Calculations with PBEsol in the unnamed code serve to locate the biaxial strain in the (001) plane at which Cr3Rh (Pm-3n) reaches an in-plane stress of 2.55 GPa, within 0.50 GPa. The available settings were limited to -1, -0.5, +0.5 and +1 %.

The search begins at -1 %, with a result of -5.46 GPa. With the value too low, the choice of the next setting follows from the fact that more stretching needs more tensile stress. It is -0.5 %, with a result of -2.68 GPa. The last two runs, joined by a straight line, point to about +0.44 %. The run is made at +0.5 %, the nearest available setting, with a result of 2.56 GPa. With 2.56 GPa at +0.5 %, the target is met after three runs.

All runs described above are listed below in the order in which they were made.

| strain (%) | in-plane stress (GPa) |
|---|---|
| -1 | -5.46 |
| -0.5 | -2.68 |
| 0.5 | 2.56 |